For BaSi2 (CdI2 type), we search for the share of Ba replaced by Ta that gives a density of states near the Fermi level of 0.39 states/eV per atom within 0.01 states/eV per atom, using WC in SIESTA. The crystal structures come from an earlier relaxation with r2SCAN. The data set contains runs at 0, 5.56, 11.11 and 16.67 % only.

The search begins at 16.67 %, which gives 0.46 states/eV per atom. A value that is too high at the outermost setting leaves only one direction open. The search therefore tries 11.11 % next and obtains 0.44 states/eV per atom. The last step goes the right way but not far enough, so the next run moves on to 5.56 %. It gives 0.39 states/eV per atom. With this result inside the tolerance, the search is complete.